On the pressure at which W (bcc) attains a prescribed mean nearest-neighbour distance

For W (bcc), the aim is a mean nearest-neighbour distance of 2.6870 Å, within 0.0020 Å, and the quantity to be varied is the pressure. The calculations were carried out at the EAM level in LAMMPS. Calculations are, however, available only at 0, 4, 8 and 12 GPa, so the answer must be drawn from these settings alone.

At 0 GPa, the calculation yields 2.7193 Å. It is known that pressure usually brings the atoms closer together. As the result obtained so far is too high, the search moves accordingly to 4 GPa, where the value is 2.7080 Å.

A straight line through the last two runs reaches the target at about 11.4 GPa. The nearest available setting is 12 GPa, which gives 2.6877 Å. The target of 2.6870 Å is thereby met to within the tolerance, and the search stops here.

The table that follows sets out all of these runs in the sequence in which they were performed.

| pressure (GPa) | mean nearest-neighbour distance (Å) |
|---|---|
| 0 | 2.7193 |
| 4 | 2.7080 |
| 12 | 2.6877 |